Which of these 12 crystals that contain aluminium reaches a volume per atom of 25.531 Å³, within 0.600 Å³? We find out by running PBEsol in GPAW on one candidate after another. Here are the candidates with their known mean atomic mass:

| candidate | structure | mean atomic mass (u) |
|---|---|---|
| Nb6AlGa | Pm-3 | 81.77 |
| BaAlPt | P-6m2 | 119.80 |
| AlIn5As2N4 | Cm | 67.25 |
| TiNb3Al12 | Im-3m | 40.65 |
| Ti3Al6Ni2W | P2/m | 50.56 |
| AlCu4 | I4/m | 56.23 |
| TiTaAl2C4 | C2/m | 41.35 |
| Al2CoRh | P4/mmm | 53.95 |
| NaAlGa | P4/nmm | 39.90 |
| AlGaIn2SbAs3 | Pmm2 | 84.11 |
| Al2SbAs | Pmn2_1 | 62.66 |
| Nb4AlTe8 | F-43m | 109.19 |

Earlier results give a guide for crystals that contain aluminium: when the mean atomic mass is higher, the volume per atom is mostly larger as well.

The first candidate is NaAlGa, and its volume per atom comes out as 21.407 Å³.

That is too low, so next we take a crystal with a higher mean atomic mass: Al2CoRh, whose mean atomic mass is 53.95 u. It gives 12.330 Å³.

Contrary to the tendency, the result for Al2CoRh moves away from the target. Other factors besides the mean atomic mass matter, and we go on. Since the result is below the target, we pick Nb4AlTe8, with a higher mean atomic mass of 109.19 u. Result: 26.052 Å³.

Close enough to 25.531 Å³. This crystal is the one we were after.